Our aim was to identify, among 8 crystals that contain indium, a crystal with a band gap of 0.8 eV to within 0.1 eV. Each candidate's band gap was calculated in turn with BLYP+D3 in SIESTA. All calculations start from structures that had previously been relaxed with PBEsol. For each candidate we already had the mean atomic mass, as shown in the following table.

```
candidate,structure,mean atomic mass (u)
AlGaInP3,Imm2,50.74
Al5In3P8,Cm,45.45
Al5In3N8,Cm,36.96
Al3InAs3N,Cm,54.32
Al5In3As8,Cm,67.42
Al5In3Sb8,Cm,90.84
AlInO3,R3c,37.96
InAlN2,P3m1,42.45
```

Earlier results for crystals that contain indium show that those with a higher mean atomic mass mostly have a smaller band gap, and this was used to guide the choice of candidates. For Al5In3N8, the first candidate, the band gap turned out to be 1.8 eV. With the value above the target, we moved to Al5In3As8, whose mean atomic mass of 67.42 u is higher, and found 1.1 eV. The result was too high. We therefore chose a candidate with a higher mean atomic mass, Al5In3Sb8 with 90.84 u, and obtained 0.8 eV. This is the crystal that was sought, so the search ended here after three runs.